The minimum direct gap of YTlBr4 (Cmmm) as a function of strain along [001] under uniaxial stress

We seek the strain along [001] under uniaxial stress that brings the minimum direct gap of YTlBr4 (Cmmm) to 2.795 eV. The tolerance is 0.005 eV. Calculations use PBEsol in Quantum ESPRESSO 7.5. Calculations are available only at 0, +0.75, +1.5 and +2.25 %.

Run one uses 0 % and gives 2.762 eV.

The search began at an end of the available settings. That result falls short of the target. The next candidate is +0.75 %, on the only side left. It yields 2.796 eV.

The target is reached within the tolerance. In total, two runs were made.